## A target bulk modulus among crystals of space group P-62m

The task: find one of 9 crystals of space group P-62m whose bulk modulus is 307 GPa, within 7 GPa. We calculate candidates one by one with PET-OMat-S in UPET 0.3.1.

Here is the mean nearest-neighbour distance of each candidate, as known from earlier calculations.

| candidate | mean nearest-neighbour distance (Å) |
|---|---|
| Ta4Nb2C3N3 | 2.250 |
| Zr12MnNiTe4 | 2.817 |
| ScAuP | 2.573 |
| Co3W3SiGe2 | 2.399 |
| ZrTiSi | 2.674 |
| Zr3Ti3SiGe2 | 2.690 |
| Ta3Nb2WC6 | 2.249 |
| Ti3Co3SiGe2 | 2.446 |
| NiIrSi | 2.325 |

The choice follows a trend from earlier results for crystals of space group P-62m: a larger mean nearest-neighbour distance mostly comes with a lower bulk modulus.

The first candidate is Co3W3SiGe2. Its bulk modulus comes out as 235 GPa.

The value falls short. We choose Ta4Nb2C3N3, whose mean nearest-neighbour distance of 2.250 Å is smaller. The calculation yields 305 GPa.

This is the crystal we are looking for, so the search ends.